A minimum direct gap of 3.39 eV, to within 0.10 eV, is sought among 12 crystals of space group C2. One candidate at a time is calculated with r2SCAN in VASP. The candidates are listed below together with their known mean atomic mass.

```
candidate	mean atomic mass (u)
Na3LiNb4O12	32.0
Rb4Ni3Pd3S8	60.8
Lu2TaNbO8	62.6
AlInHgTe2S2	94.5
In2CuAgTe2Se2	101.8
Zn4Hg2Te4SeS	107.0
SiSe2	62.0
ScIn3Bi2N6	74.3
Sc2In2As3F3	60.1
Si2GePbO8	38.7
MgGe2SnO7	36.4
V2Pb3O8	65.5
```

In earlier results for crystals of space group C2, the mean atomic mass and the minimum direct gap mostly change in opposite directions: a higher mean atomic mass is accompanied by a smaller minimum direct gap. The choice of candidates follows this trend.

Starting with Si2GePbO8, the result is 2.49 eV. Too low a value calls for a lower mean atomic mass, and Na3LiNb4O12, with 32.0 u, is calculated next, yielding 4.32 eV. By a straight line through the last two points, the target lies near a mean atomic mass of 35.4 u. MgGe2SnO7, with 36.4 u, comes closest and gives 3.44 eV. The search is ended here, since this crystal is the one sought. It was found after three runs.